Finding the biaxial strain in the (0001) plane for a target mean nearest-neighbour distance in MoTeSe (P-6m2)

Target: a mean nearest-neighbour distance of 2.634 Å ± 0.001 Å for MoTeSe (P-6m2), by adjusting the biaxial strain in the (0001) plane. Calculations: rev-vdW-DF2, VASP 6.6.1. Runs are only possible at the settings 0, +0.75, +1.5 and +2.25 %.

A first run at 0 % yields 2.624 Å. So far the result is too low. It is known that stretching a crystal usually moves its atoms apart, so +1.5 % is the next setting to try. It gives 2.635 Å. This matches the target of 2.634 Å within tolerance. The search stops after two runs. By interpolation, the setting for exactly 2.634 Å is about +1.364 %.